Calculations with PBEsol in CP2K 2026.2 are used to find the biaxial strain in the (0001) plane at which the maximum atomic spin moment of HfTiMn2O6 (R3) comes to 4.54 μB, within 0.01 μB. The crystal structures had been relaxed with LDA before these calculations were made. Only the settings -1, -0.5, 0, +0.5 and +1 % are available for the runs.

A first run was made at 0 %, giving 4.49 μB. A second run at -0.5 % was needed, because the value was too low and one run alone gives no direction. It yielded 4.47 μB. The linear estimate based on the last two runs is about +1.25 %. Since +1 % is the nearest available setting, it was chosen, giving 4.54 μB. This agrees with the target of 4.54 μB within the tolerance. The search is therefore completed, after three runs.